## Tuning the lattice parameter a of TiO2 (rutile) by varying the share of Ti replaced by Hf

I wanted to know at which share of Ti replaced by Hf the lattice parameter a of TiO2 (rutile) would come to 4.7172 Å, within 0.0100 Å. This was worked out with HSE06 calculations in the unnamed code. Runs were possible only at the settings 0, 25, 50, 75 and 100 %, so the calculations were limited to these values.

The search began at 100 %, with a result of 4.8391 Å. The value from the first run was too high, and that run had been made at one end of the range of settings. This left only settings on one side, and of these 75 % was run next, giving 4.7754 Å. A linear estimate from the last two runs put the target at about 52 %. The closest setting available was 50 %, and the run there gave 4.7145 Å. Since this lay within the tolerance, no further runs were needed, and three runs had been made in total.